**Biaxial strain in the (100) plane required for a given volume per atom of P2Se5 (Fdd2)**

At what biaxial strain in the (100) plane does the volume per atom of P2Se5 (Fdd2) equal 28.2 Å³ to within 0.1 Å³? This is determined by PBEsol calculations in GPAW. The set of permitted settings is restricted to -2.4, -1.2, 0, +1.2 and +2.4 %.

A first calculation at 0 % returns 27.9 Å³. The setting +2.4 % is chosen next, since the value so far is too low and stretching a crystal usually gives it more volume. The calculation at +2.4 % gives 28.9 Å³.

Assuming a straight line through the last two results, the target lies near +0.7 %. The run is made at the closest available setting, +1.2 %, and gives 28.4 Å³. None of the available settings gives a result within the tolerance of the target value. The results for 0 % and +1.2 %, which are neighbours, enclose 28.2 Å³. The closer one belongs to +1.2 % and amounts to 28.4 Å³. Linear interpolation places the target at about +0.7 %.